Finding the strain along [0001] under uniaxial stress that gives ZnSe (wurtzite) the wanted volume per atom

At which strain along [0001] under uniaxial stress does the volume per atom of ZnSe (wurtzite) reach 22.92 Å³, within 0.01 Å³? I ran Stillinger-Weber calculations in LAMMPS to find out. The settings we could run are -0.8, 0, +0.8 and +1.6 %. Nothing in between was computed.

Starting point 0 %, result 22.77 Å³. The value so far is too low. Since stretching a crystal usually gives it more volume, the next run goes to +0.8 %, which gives 22.85 Å³. A linear estimate gives about +1.50 %. The closest available setting is +1.6 %, with 22.92 Å³. Close enough to the target of 22.92 Å³. Done after three runs.

Here are all the runs described above, in the order they were made.

```
strain (%)  volume per atom (Å³)
0                          22.77
0.8                        22.85
1.6                        22.92
```